Among 10 crystals of four elements, we want one whose formation energy is −2.11 eV/atom, within 0.07 eV/atom. The formation energy is calculated for each candidate in turn, with PBEsol in VASP 6.6.1.

For reference, the known values of mean atomic mass are:

| candidate | structure | mean atomic mass (u) |
|---|---|---|
| Sn5Te2Se2S | Imm2 | 103.9 |
| La6In8ICl | I4/m | 119.6 |
| ZrGe2SnO8 | Pmm2 | 40.3 |
| ZrHf3Nb4N8 | P-6m2 | 69.4 |
| InCd2CuSe4 | I-42m | 89.9 |
| GaInSbAs | Pmn2_1 | 95.3 |
| Sr2SeSO6 | P-1 | 38.2 |
| NbVCo3Cu3 | P-4m2 | 63.9 |
| Bi2Sb2Te5Se | Cm | 137.8 |
| Al3GaAg4O8 | R-3m | 44.4 |

Earlier work on crystals of four elements gives a useful rule of thumb: higher mean atomic mass, mostly higher formation energy. That is what steers the next pick. The first candidate is ZrHf3Nb4N8, and its formation energy comes out at −1.63 eV/atom. That is too high, so we move to a crystal with a lower mean atomic mass: ZrGe2SnO8, at 40.3 u. It gives −1.97 eV/atom. Too high. Next is Sr2SeSO6, whose mean atomic mass is lower at 38.2 u, and it gives −2.15 eV/atom. This crystal fits the requirement, which wraps up the search after three runs.